Finding a crystal with a given volume per atom among crystals that contain selenium

The question here is which of 11 crystals that contain selenium has a volume per atom of 23.82 Å³, to within 0.20 Å³. We calculate the volume per atom for one candidate at a time with PBEsol in VASP 6.6.1. We already have the mean atomic mass for all the candidates. It is given in the table below.

| candidate | structure | mean atomic mass (u) |
|---|---|---|
| MnZnSe2 | Cm | 69.56 |
| Ge4SeS7 | R3m | 49.49 |
| Zn2Cd2TeSeS2 | Fmm2 | 78.28 |
| Li2Sb2SeS3 | P1 | 54.07 |
| Ge3TeSeS | P3m1 | 76.09 |
| NaInCd2Se4 | I-42m | 84.81 |
| Al2GaInSe5S | Pm | 66.54 |
| Sn2Pb4TeSeS4 | C2 | 116.75 |
| Mg5Se2S3 | Cm | 37.56 |
| Hf4TeSe7 | Cm | 116.20 |
| GaSe | P6_3/mmc | 74.35 |

The choice is guided by earlier results for crystals that contain selenium, in which candidates with a higher mean atomic mass mostly have a larger volume per atom. We start with NaInCd2Se4, which gives 29.24 Å³. Since the value is too high, a crystal with a lower mean atomic mass comes next. That is Mg5Se2S3, at 37.56 u, and it yields 23.91 Å³. The result meets the target of 23.82 Å³, so this is the crystal we wanted.